# Selecting among crystals that contain nitrogen by minimum direct gap

Here the aim is to find, among 10 crystals that contain nitrogen, one with a minimum direct gap of 3.106 eV, within 0.080 eV. The calculations use MVS in VASP 6.6.1 and cover one candidate at a time. The geometry of each crystal was relaxed beforehand, using r2SCAN.

The following table gives the mean atomic mass of every candidate. This property is known in advance.

| candidate | structure | mean atomic mass (u) |
|---|---|---|
| Al3AsPN | Imm2 | 33.47 |
| ZnAlNO | Pmc2_1 | 30.59 |
| Al2GaIn2N5 | R3m | 42.34 |
| LuInN2 | I4_1/amd | 79.45 |
| GaAl3N4 | P-43m | 25.84 |
| LiZnN | half-Heusler | 28.78 |
| Y2TaN3O | Immm | 59.54 |
| AlCdNO | Pmc2_1 | 42.35 |
| Si2GeSn3N8 | Cm | 42.64 |
| CaAlNO | Pmc2_1 | 24.27 |

The choice is guided by earlier results. For crystals that contain nitrogen, those with a higher mean atomic mass mostly show a smaller minimum direct gap.

The search begins with GaAl3N4, which gives 4.091 eV. This is too high. So the next candidate should have a higher mean atomic mass. It is Al2GaIn2N5, with a mean atomic mass of 42.34 u. It gives 1.383 eV. A linear estimate from the last two results places the target near a mean atomic mass of 31.84 u. The closest remaining candidate is ZnAlNO (30.59 u). It gives 3.155 eV. ZnAlNO gives 3.155 eV, which meets the target.